Search over biaxial strain in the (001) plane for a prescribed effective electron mass of WMo3O12 (Pm)

Using CP2K with PBE, we determined which biaxial strain in the (001) plane brings the effective electron mass of WMo3O12 (Pm) to 0.808 mₑ, allowing a deviation of 0.008 mₑ. The crystal structures had previously been relaxed with rev-vdW-DF2. Runs are available at -1.5, -1, -0.5 and 0 % and at no other settings.

A calculation at 0 % gives a value of 0.870 mₑ. Since the first run was made at an extreme setting and the value obtained was too high, the remaining settings all lie on one side. Of these, -0.5 % is the next, and it gives 0.811 mₑ. This meets the target within the tolerance, and the search is therefore complete.